An electron affinity of 2.8 eV, within 0.1 eV, is sought among 9 sheets that contain tin. For this purpose, the candidates are calculated individually with GPAW 26.7.0 at the PBE0@PBE level. The geometries were not relaxed in these calculations but had been optimized earlier with PBE+D3(BJ). Earlier calculations provide the band gap of every candidate, as summarised in the table below.

| candidate | form | band gap (eV) |
|---|---|---|
| Mg2SnBr6 | 2 layers | 4.230 |
| GeSnS4 | single layer | 2.464 |
| Sn2SeS3 | 3 layers | 2.588 |
| PtSnSe2S2 | 2 layers | 2.194 |
| Na2SnH6O6 | single layer | 6.387 |
| SnPbO2 | 2 layers | 2.492 |
| SnSe2 | 2 layers | 1.932 |
| Sn2BrN | 2 layers | 1.305 |
| Hf2SnSe3S3 | single layer | 1.913 |

Candidates were chosen with reference to earlier results for sheets that contain tin, which show that a larger band gap mostly goes with a smaller electron affinity.

The first candidate is Sn2BrN, for which an electron affinity of 4.5 eV is obtained.

A crystal with a larger band gap is required because the result lies above the target. Sn2SeS3, with a band gap of 2.588 eV, is calculated next and gives 4.7 eV.

The result for Sn2SeS3 departs from the target despite the rule of thumb. Since the band gap is evidently not all that matters, the search is continued with the remaining candidates. As the value exceeds the target, a candidate with a larger band gap is chosen, namely Mg2SnBr6 (4.230 eV), which yields 2.9 eV.

This crystal is thus the one sought, and no further candidates were calculated. In total, three runs were made.